Finding the strain along [100] under uniaxial stress that gives Sr2ZrRuO6 (C2/m) the wanted volume per atom

We want the strain along [100] under uniaxial stress that brings the volume per atom of Sr2ZrRuO6 (C2/m) to 13.48 Å³, allowing 0.01 Å³ either way. Calculations with MACE-MPA-0 in MACE settle this. Calculations are only available at the following settings: 0, +1, +2 and +3 %.

Our first run is at +3 % and gives 13.62 Å³. So far the result is too high. We know that stretching a crystal usually gives it more volume, and that points the search toward +2 %. The run with +2 % gave 13.58 Å³. A linear estimate based on the last two runs gives about -0.5 %. The closest available choice is 0 %, which yields 13.48 Å³. This meets the target of 13.48 Å³ within the tolerance, so no further runs are needed.